For TiTaO4 (Cmmm), the pressure is varied until the lattice parameter c comes within 0.0030 Å of 2.9964 Å, with each setting calculated in SevenNet at the SevenNet-l3i5 level. No setting other than 0, 2.5, 5, 7.5 and 10 GPa can be used in a run.

The search is started at 2.5 GPa, where 3.0113 Å is found. The value obtained so far is too high. Since pressure usually shortens the lattice parameters, the next run is made with 7.5 GPa, which gives 2.9853 Å. A straight line through the last two runs reaches the target at about 5.4 GPa. The nearest available setting, 5 GPa, is used next and gives 2.9976 Å. The target is thereby met within the tolerance, so no further runs are made.